### Finding the strain along [010] under uniaxial stress that sets the transverse strain of TaGa (Cmmm)

This search finds the strain along [010] under uniaxial stress for which the transverse strain of TaGa (Cmmm) equals -0.5 % within 0.1 %. Calculations: rSCAN, GPAW 26.7.0. The available settings are -3, -1.5, +1.5 and +3 %. No other settings can be run.

A first calculation at -3 % returns 1.2 %.
The current value is too high, and a crystal that is stretched in one direction usually shrinks across it. We therefore try +1.5 % and get -0.5 %.
That is close enough to -0.5 %. The search stops after two runs.